The task was to find a crystal with a formation energy of −0.2624 eV/atom, within 0.0400 eV/atom, among 10 crystals that contain vanadium. Calculations used PBEsol in Quantum ESPRESSO 7.5, one crystal after another.

We already had the mean atomic mass of all candidates. Here it is.

| candidate | structure | mean atomic mass (u) |
|---|---|---|
| VMnB2O6 | R-3 | 22.35 |
| V2Se5 | Cmmm | 70.96 |
| Ta3V2C5 | Immm | 70.48 |
| VP | NiAs type | 40.96 |
| Ta2NbVSe8 | Pmmm | 94.79 |
| V2Se5 | Pmmn | 70.96 |
| HfV3 | Cmmm | 82.83 |
| Nb2VN3 | Immm | 46.46 |
| ScVSi2 | Pmc2_1 | 38.02 |
| TiV2Si6 | C222 | 35.36 |

The choice followed earlier results for crystals that contain vanadium. In these, the formation energy was mostly higher where the mean atomic mass was higher. HfV3 was calculated first. The formation energy was 0.1812 eV/atom. Above the target. A crystal with a lower mean atomic mass was needed. We took Ta3V2C5 (70.48 u), which gave −0.5776 eV/atom. This was too low. We picked V2Se5 (Cmmm), with a higher mean atomic mass of 70.96 u. The result was −0.2815 eV/atom. That was within the tolerance, so this crystal was the one sought. No more crystals were tried.